Minimum direct gap of AuBr (P4_2/ncm) as a function of number of layers

This search finds the number of layers that brings the minimum direct gap of AuBr (P4_2/ncm) to 1.62 eV, with a tolerance of 0.02 eV. All runs were done with PBE+D3(BJ) in VASP 6.6.1. Keep in mind that the calculations are available at 1, 2, 3 and 5 layers and at no other settings.

We start at 2 layers. This gives 1.70 eV. The value is above the target. With only one point we cannot tell the direction, so we try 5 layers, which gives 1.55 eV.

Since the results at 2 layers and 5 layers bracket the target, we try 3 layers, which lies between them. The result is 1.61 eV. This is acceptably close to the target of 1.62 eV, so the search is complete.